# Search among crystals of four elements for a given longitudinal speed of sound

Task: find, among 14 crystals of four elements, a crystal whose longitudinal speed of sound is 3.0 km/s (tolerance 0.2 km/s). Method: PET-OMat-S, program: UPET, one candidate per run. Earlier calculations give the mean nearest-neighbour distance for each candidate, as listed below.

```json
[
  {"candidate": "Ti4PdPt3Ge4", "structure": "P-43m", "mean nearest-neighbour distance (Å)": 2.58},
  {"candidate": "TiNbCrN3", "structure": "P3m1", "mean nearest-neighbour distance (Å)": 2.10},
  {"candidate": "Sr2NbAlO6", "structure": "P4/mmm", "mean nearest-neighbour distance (Å)": 2.10},
  {"candidate": "Cd5TeSe3S", "structure": "Pm", "mean nearest-neighbour distance (Å)": 2.67},
  {"candidate": "PtGe2Te2Se", "structure": "Imm2", "mean nearest-neighbour distance (Å)": 2.60},
  {"candidate": "NbMo2CN2", "structure": "P3m1", "mean nearest-neighbour distance (Å)": 2.18},
  {"candidate": "NiAgAu4Sn6", "structure": "P3m1", "mean nearest-neighbour distance (Å)": 2.77},
  {"candidate": "HfTi2TaN4", "structure": "P2/m", "mean nearest-neighbour distance (Å)": 2.17},
  {"candidate": "CaMgAsBr", "structure": "Pmm2", "mean nearest-neighbour distance (Å)": 2.71},
  {"candidate": "Ti2NbVO8", "structure": "C222", "mean nearest-neighbour distance (Å)": 1.97},
  {"candidate": "YScGaAu", "structure": "F-43m", "mean nearest-neighbour distance (Å)": 3.04},
  {"candidate": "Al3InAg4Se8", "structure": "C2", "mean nearest-neighbour distance (Å)": 2.50},
  {"candidate": "Co5IrWMo", "structure": "Amm2", "mean nearest-neighbour distance (Å)": 2.52},
  {"candidate": "BaSrRu2O6", "structure": "Fm-3m", "mean nearest-neighbour distance (Å)": 2.17}
]
```

The choice is guided by earlier results for crystals of four elements: in these, a larger mean nearest-neighbour distance mostly comes with a lower longitudinal speed of sound.

For Al3InAg4Se8, the first candidate, the calculated longitudinal speed of sound is 3.8 km/s. Too high, so a larger mean nearest-neighbour distance is chosen: PtGe2Te2Se, at 2.60 Å. Result: 3.0 km/s. This is the crystal that was looked for. The search took two runs.